## A search among crystals that contain bismuth for a crystal with a given transverse speed of sound

Which of 11 crystals that contain bismuth has a transverse speed of sound of 3.041 km/s, within 0.040 km/s? We calculate the transverse speed of sound one candidate at a time with r2SCAN in VASP 6.6.1.

For each candidate, the mean atomic mass is already available, as shown in the following table.

| candidate | structure | mean atomic mass (u) |
|---|---|---|
| RuBi2 | Pnnm | 173.0 |
| In4BiSbP2 | Pmm2 | 106.5 |
| AlInBiP | P3m1 | 95.4 |
| AlBiO3 | R3c | 56.8 |
| Al4Bi2SbAs | P-42m | 90.3 |
| In4GeBi2Te | I-42m | 134.7 |
| TaNbBi2 | Imm2 | 173.0 |
| Sr6BiAsN2 | Fm-3m | 83.8 |
| Bi2TeO2 | I4/mmm | 115.5 |
| Ba2BiPO6 | Fm-3m | 61.1 |
| Sr6BiSbN2 | Fm-3m | 88.4 |

Earlier results for crystals that contain bismuth show that those with a higher mean atomic mass mostly have a lower transverse speed of sound, and this guided the choice of candidates.

The first candidate is In4BiSbP2, whose transverse speed of sound comes out as 2.060 km/s.

The value falls short of the target, so the next candidate has a lower mean atomic mass. This is AlBiO3, with 56.8 u, and it gives 3.021 km/s.

The search thus ends with this crystal as the one that was sought.